## Matching a wanted mean nearest-neighbour distance in ZnCdTeSe (R3m) by changing the biaxial strain in the (10-10) plane

The question is at which biaxial strain in the (10-10) plane the mean nearest-neighbour distance of ZnCdTeSe (R3m) reaches 2.547 Å, within 0.002 Å. I answer it with PET-OMat-S calculations in UPET 0.3.1. The available runs cover -3.6, -2.4, -1.2 and 0 %, with nothing in between.

The first result, at 0 %, is 2.584 Å. At this point the result is too high, and stretching a crystal usually moves its atoms apart. That points to -1.2 %, and the run there gives 2.571 Å. Drawing a straight line through the last two results, I expect the target near -3.4 %. I run the nearest available setting, -3.6 %, and get 2.546 Å. That result is close enough to 2.547 Å, and the search ends after three runs.